# The search for a specified band gap among crystals that contain aluminium

We look among 16 crystals that contain aluminium for one with a band gap of 3.52 eV, within 0.10 eV. The candidates are calculated one after the other with revPBE, using PySCF. Before these calculations, the structures were relaxed with PBE.

The table below gives the mean atomic mass of each candidate, which is known in advance.

```
candidate                  mean atomic mass (u)
GaAl3N4 (P-43m)                              26
AlGaPN (P3m1)                                35
AlN (wurtzite)                               20
AlAg (Pmmn)                                  67
Al2SbAs (P-4m2)                              63
TiAlCo2 (P4/mmm)                             48
Y3Sc4AlN8 (Pm)                               37
Al2CoCu (P4/mmm)                             44
LaAlO3 (cubic perovskite)                    43
Gd3AlC (Pm-3m)                              102
GaAlSb2 (P-4m2)                              85
AlN (P6_3/mmc)                               20
Al2GaInN4 (P3m1)                             37
TiTaAl2Co4 (P4/mmm)                          65
ZnAl (CsCl type)                             46
AlAs (zinc blende)                           51
```

The choice is guided by earlier results for crystals that contain aluminium, in which those with a higher mean atomic mass mostly have a smaller band gap.

We start with Al2CoCu. Its band gap is 0.00 eV.

As the result lies below the target, the next choice is AlN (wurtzite), with a lower mean atomic mass of 20 u. It gives 4.20 eV.

The last two results, taken on a straight line, point to a mean atomic mass of about 24 u. We therefore take GaAl3N4, whose mean atomic mass of 26 u is nearest, and obtain 3.46 eV.

This crystal is therefore the one we were looking for, and no further candidates need checking.